Search over share of Zr replaced by Hf for the lattice parameter a of ZrS2 (Pca2_1)

Goal: find the share of Zr replaced by Hf at which ZrS2 (Pca2_1) has a lattice parameter a of 6.3490 Å, within 0.0030 Å. We use PBEsol calculations in the unnamed plane-wave code. The data set covers 0, 25, 50, 75 and 100 % and no other settings.

Run 1 is at 75 %. The result is 6.3351 Å.

This is too low. One run does not show which way to go, so a second run is made at 50 %. It gives 6.3483 Å. This matches the target of 6.3490 Å within the tolerance. The search stops after two runs.